## Screening crystals of two elements for a target Young's modulus

Runs with r2SCAN in the unnamed code are made on 13 crystals of two elements, one candidate at a time, to find one with a Young's modulus of 93.86 GPa to within 9.00 GPa.

Earlier calculations give the following values of mean nearest-neighbour distance for the candidates.

```
candidate    structure  mean nearest-neighbour distance (Å)
CaAg         CsCl type                                3.185
Ge5C3            P-43m                                2.084
LiAg         CsCl type                                2.720
AlPt3       Cu3Au type                                2.750
YAl2       cubic Laves                                2.936
YSe          rock salt                                2.880
WO               Pm-3m                                2.058
LiPt5           P6/mmm                                2.710
YAl3        Cu3Au type                                3.002
SnAs         rock salt                                2.874
ScS          NiAs type                                2.625
AlAs              Pa-3                                2.409
TaPt4             I4/m                                2.772
```

As a guide: in earlier results for crystals of two elements, a larger mean nearest-neighbour distance usually came with a lower Young's modulus.

We begin with AlAs. Its Young's modulus is calculated as 122.69 GPa.

That is too high, so a crystal with a larger mean nearest-neighbour distance is next: ScS, whose mean nearest-neighbour distance is 2.625 Å. It gives 166.48 GPa.

ScS went the wrong way, contrary to the rule of thumb. Clearly mean nearest-neighbour distance does not settle the matter on its own, and we carry on. Since that is too high, YSe is run next for its larger mean nearest-neighbour distance (2.880 Å). It gives 93.00 GPa.

With 93.00 GPa for YSe, the target of 93.86 GPa is met, and the search ends after three runs.